Selection among crystals that contain manganese by volume per atom

Candidates: 16 crystals that contain manganese. The volume per atom of each is calculated in turn with PBEsol in VASP until one reaches 12.66 Å³ within 0.50 Å³. The mean atomic mass of each candidate is already known and is listed below.

| candidate | structure | mean atomic mass (u) |
|---|---|---|
| Lu2MnS4 | spinel | 76 |
| NbMnO4 | I-4m2 | 35 |
| CaMnO3 | R-3 | 29 |
| MnCr2O4 | C2/m | 32 |
| BaYMn2O5 | P4/mmm | 46 |
| MnRu2Si | Heusler | 71 |
| MnPt | R-3m | 125 |
| TiMnNiO4 | Imma | 32 |
| NbMn2RuO6 | R3 | 40 |
| SrCaMn2O6 | P4/mmm | 33 |
| MnFeNi2 | Imm2 | 57 |
| LiMn2AgO4 | Pmm2 | 36 |
| MnNi2O4 | spinel | 34 |
| KMnSb | P4/nmm | 72 |
| MnAlPb | P4/nmm | 96 |
| Pr2MnN2Cl2 | I4/mmm | 62 |

The choice of candidate follows a trend seen in earlier results for crystals that contain manganese. There, a higher mean atomic mass mostly comes with a larger volume per atom.

First run: CaMnO3, giving 11.34 Å³.

The result is below the target, so the next candidate has a higher mean atomic mass: LiMn2AgO4, at 36 u. It gives 10.71 Å³.

Against the rule of thumb, LiMn2AgO4 moved the result away from the target. The mean atomic mass does not determine the outcome alone. The search goes on. To raise the value, a crystal with a higher mean atomic mass is taken: BaYMn2O5, at 46 u. Its result is 12.33 Å³.

This is the crystal sought, and the search ends.